At which strain along [11-20] under uniaxial stress does the minimum direct gap of AlN (wurtzite) reach 4.028 eV, within 0.010 eV? This question is answered by calculations with PBE in Elk. The setup permits calculations at -1, 0, +1 and +2 %, and no other values can be chosen.

At -1 %, the calculation yields 4.127 eV. An initial value above the target, obtained at the limit of the range, left settings on only one side to try. Next was 0 %: 4.056 eV. The value moved toward the target without reaching it. Continuing in the same direction, +1 % gives 3.984 eV. The search ends without a setting that meets the tolerance. Between the neighbouring settings 0 % and +1 % the result passes the target of 4.028 eV, yet both results lie outside the tolerance. The best available is 0 %, which gives 4.056 eV, and a straight-line estimate puts the target at about +0.4 %.